# Crystals of three elements screened for a target shear modulus

The aim is to identify, among 12 crystals of three elements, one with a shear modulus of 12.30 GPa (within 2.00 GPa), calculating candidates one after another with PBE+D3 in SIESTA.

For reference, the table below lists the mean nearest-neighbour distance of all candidates, taken from earlier calculations.

```
candidate                  mean nearest-neighbour distance (Å)
CaCdCl4 (C2/m)                                          2.6917
K3LiBr4 (Pm-3m)                                         3.2165
LiAuO (I4/mmm)                                          1.9787
LaAlO3 (cubic perovskite)                               2.0564
In4As3P (P-43m)                                         2.6209
Ga3SbP2 (I-4m2)                                         2.4541
RbCaF3 (cubic perovskite)                               2.4383
Ga2CdS4 (I-4)                                           2.3523
LiInTe2 (I-42d)                                         2.7489
Al3GaSb4 (P-43m)                                        2.6853
ZnGeAs2 (I-42d)                                         2.4631
LiBiO3 (R-3c)                                           1.9586
```

For crystals of three elements, earlier results indicate that the shear modulus is mostly lower where the mean nearest-neighbour distance is larger. This relation was used to choose candidates.

First in line is LiAuO, yielding 24.20 GPa.

The value lies above the target. The search therefore moves to LaAlO3, whose mean nearest-neighbour distance of 2.0564 Å is larger, and obtains 137.88 GPa.

The result for LaAlO3 moved away from the target, contrary to the rule of thumb, so the mean nearest-neighbour distance is evidently not all that counts. As the value is above the target, K3LiBr4 is chosen next for its larger mean nearest-neighbour distance of 3.2165 Å, and it gives 8.65 GPa.

Since the value is below the target, the next choice is LiInTe2, whose mean nearest-neighbour distance is smaller at 2.7489 Å. The result is 13.25 GPa.

This matches 12.30 GPa within the tolerance, and the search ends with this crystal.